For CaTi2PbO6 (P4/mmm), the aim is a lattice parameter a of 3.9181 Å, within 0.0020 Å. The question is what pressure gets there, and PBE calculations in VASP answer it. Not every setting is open to calculation. Runs can be carried out at 0, 1.5, 3 and 4.5 GPa only.

At 0 GPa, the starting point, the result is 3.9252 Å.

The result so far is too high, and physics points the way: pressure usually shortens the lattice parameters. Moving accordingly to 1.5 GPa gives 3.9142 Å.

Here the search comes up empty. Results for the neighbouring settings 0 GPa and 1.5 GPa enclose the target of 3.9181 Å, but both miss the tolerance. Closest is 1.5 GPa, at 3.9142 Å, and a straight line between the two results meets the target near 1.0 GPa.